# Adjusting share of Mg replaced by Cd in MgTe (R3m) until the lattice parameter a matches the target

Using HSE06 in the unnamed code, I vary the share of Mg replaced by Cd until the lattice parameter a of MgTe (R3m) is 7.94 Å to within 0.01 Å. My runs have to be done at one of 0, 16.7, 66.7, 83.3 and 100 %.

Run 1 at 66.7 %: 7.99 Å.

The value is above the target. To find out which way to move, I ran 83.3 %, which gives 8.01 Å.

Drawing a straight line through the last two points puts the target near 25 %. At 16.7 %, the nearest available, the result is 7.94 Å.

This one is within tolerance: 7.94 Å at 16.7 %, after three runs.

The table below collects the runs from this entry in the order I ran them.

| share replaced (%) | a (Å) |
|---|---|
| 66.7 | 7.99 |
| 83.3 | 8.01 |
| 16.7 | 7.94 |